At which biaxial strain in the (100) plane does the mean nearest-neighbour distance of Al2Cu2TeS3 (C2) reach 2.332 Å, within 0.001 Å? I answer this question with PET-MAD-S 1.6 calculations in UPET 0.3.1. For this question, I am limited to 0, +0.75, +1.5 and +2.25 %.

The first run, at +1.5 %, gives 2.329 Å. My result is too low at this point. Since stretching a crystal usually moves its atoms apart, the next setting should be +2.25 %. It gives 2.332 Å. This is within the tolerance, so the search ends here.